Which of 14 crystals that contain zinc reaches a band gap of 3.2 eV within 0.1 eV? I address this with PBE calculations in GPAW 26.7.0, one candidate after another. For the crystal structures, I relied on a prior relaxation performed with r2SCAN.

Each candidate's mean atomic mass is known in advance, as listed in the following table.

| candidate | structure | mean atomic mass (u) |
|---|---|---|
| HgZnTe2 | R-3m | 130 |
| Zn3CdTe2S2 | Cmm2 | 78 |
| Mg3ZnSi2Ge2N8 | P1 | 28 |
| ZnCd5Se5S | Cm | 88 |
| ZnSiPb | P6_3/mmc | 100 |
| ZnGaInTe4 | I-4 | 109 |
| Na6ZnSe2S2 | Cmc2_1 | 39 |
| Zn3Cd3SeS5 | P3m1 | 64 |
| Zn3Hg3Te5S | P3m1 | 122 |
| Mg2ZnCdSe4 | C2/m | 68 |
| ZnCdTe2 | R3m | 108 |
| Na6ZnSe4 | P6_3mc | 47 |
| YZnSiN3 | Cc | 37 |
| ZnGeO3 | R3c | 37 |

Among crystals that contain zinc, a higher mean atomic mass has mostly gone with a smaller band gap in earlier results, and I rely on this to choose among the candidates.

1. ZnCdTe2 is calculated first and gives 0.7 eV.
2. Since the value is too low, the next candidate should have a lower mean atomic mass. I take Mg3ZnSi2Ge2N8 (28 u), which yields 3.2 eV.

I therefore take this crystal as the one I was looking for, since its result meets the target within the tolerance. In total I made two runs.